Among 15 crystals of three elements, I looked for one with a density of 3.82 g/cm³ (within 0.20 g/cm³), calculating the candidates one after another with WC in SIESTA. Each candidate comes with a known mean atomic mass, listed here.

\begin{tabular}{lrr}
\hline
candidate & structure & mean atomic mass (u) \\
\hline
Rb2Co3S4 & Fmmm & 53 \\
Al5As4P & Imm2 & 47 \\
HfWO4 & Pmmm & 71 \\
Ta3VO10 & Pm & 54 \\
SrCa3O4 & Pm-3m & 34 \\
TiPdSi2 & P2\_1/m & 53 \\
AlCuS2 & Pmn2\_1 & 39 \\
InCu3O2 & R-3m & 56 \\
CuPdSb2 & P-3m1 & 103 \\
TiSiO4 & I-4m2 & 23 \\
FeRuS4 & P2/m & 48 \\
GeSnO4 & Pmn2\_1 & 43 \\
K4CdAs2 & R-3m & 60 \\
K2PtC2 & P-3m1 & 59 \\
CoPtSi2 & Pmn2\_1 & 78 \\
\hline
\end{tabular}

The choice of candidates is guided by earlier results for crystals of three elements, in which a higher mean atomic mass has mostly gone together with a higher density. The search begins with K2PtC2, for which the density is 4.22 g/cm³. As the result lies above the target, the search continues with InCu3O2, where the mean atomic mass is lower at 56 u, and obtains 6.05 g/cm³. The result for InCu3O2 moved away from the target, against the rule of thumb, so the mean atomic mass is evidently not all that matters. The search continues regardless. Being too high, this calls for a candidate with a mean atomic mass that is lower. SrCa3O4, at 34 u, gives 3.88 g/cm³. This is the crystal we were looking for, so the search stops here.